Using the unnamed code with PBE, we look for the pressure at which the lattice parameter c of GaGeBiSe4 (I-4m2) comes to 10.6098 Å, to within 0.0100 Å. At settings other than 0, 1, 2, 3 and 4 GPa, no runs can be done.

First run: 0 GPa, giving 10.8926 Å. The value so far is too high. Since pressure usually shortens the lattice parameters, the next run moves to 2 GPa, which gives 10.7392 Å. By a linear estimate, the target lies at about 3.7 GPa. Running at the nearest setting, 4 GPa, yields 10.6160 Å. The target of 10.6098 Å is met within the tolerance, and the search is complete after three runs.